The question is which of 14 crystals of three elements has a formation energy of -1.04 eV/atom within 0.10 eV/atom. To answer it, we calculate the formation energy with PBEsol in SIESTA 5.4.2, taking the candidates one by one.

From earlier calculations we already know the mean nearest-neighbour distance of each candidate, as listed in the following table.

```
candidate  structure  mean nearest-neighbour distance (Å)
In3As2P         Imm2                                2.589
NaBrO3         P2_13                                1.846
AlInF6           R-3                                1.863
GeSn3O8         Pmmm                                2.017
Y2Mg3In3       P-6m2                                3.007
La4P2S3        P-6m2                                2.851
Hf4WC5          R-3m                                2.262
Nb3S2O2           Pm                                2.227
HfVP2           Imm2                                2.451
Al2Cu5Ag        Amm2                                2.566
Zr4GeSb7          Pm                                2.931
Ti4PC          I-4m2                                2.148
ScAlO3          C2/m                                1.915
Ge2SnO6           C2                                1.803
```

Within crystals of three elements, earlier results show that a higher formation energy is mostly found together with a larger mean nearest-neighbour distance, and we let this guide the choice.

Our first choice is Nb3S2O2, for which we obtain -1.67 eV/atom. Since the value is too low, the search turns to a larger mean nearest-neighbour distance, choosing Al2Cu5Ag (2.566 Å). It gives -0.16 eV/atom. A straight line through the last two results puts the target at a mean nearest-neighbour distance of about 2.368 Å. Of the crystals left, HfVP2 comes nearest, with 2.451 Å, and it gives -0.99 eV/atom. The result lies close enough to the target of -1.04 eV/atom, and this crystal is therefore the one sought.